### Picking a candidate from crystals of the NiAs type with a given Fermi velocity

We have 12 crystals of the NiAs type and want the one whose Fermi velocity is 7.4 ×10⁵ m/s, give or take 0.2 ×10⁵ m/s. Each candidate is calculated separately with PBEsol in VASP. The crystal structures were relaxed beforehand with PBE, not with the method used for these values.

For each candidate the mean atomic mass is already available:

\begin{tabular}{lr}
\hline
candidate & mean atomic mass (u) \\
\hline
CoO & 37.47 \\
NiS & 45.38 \\
IrSn & 155.47 \\
FeO & 35.92 \\
CrTe & 89.80 \\
FeGe & 64.24 \\
MnTe & 91.27 \\
FeSb & 88.80 \\
HfN & 96.25 \\
HfSi & 103.29 \\
LiAg & 57.41 \\
FeSi & 41.97 \\
\hline
\end{tabular}

What helps in picking candidates is that, for crystals of the NiAs type, earlier results mostly pair a higher mean atomic mass with a higher Fermi velocity. First up is FeGe, with a Fermi velocity of 3.1 ×10⁵ m/s. The result is below the target, so I moved to a crystal with a higher mean atomic mass, namely HfSi (103.29 u). That gives 4.6 ×10⁵ m/s. Too low. A higher mean atomic mass should help, so IrSn is next, with a mean atomic mass of 155.47 u, and it gives 7.5 ×10⁵ m/s. So this crystal is the one, found after three runs.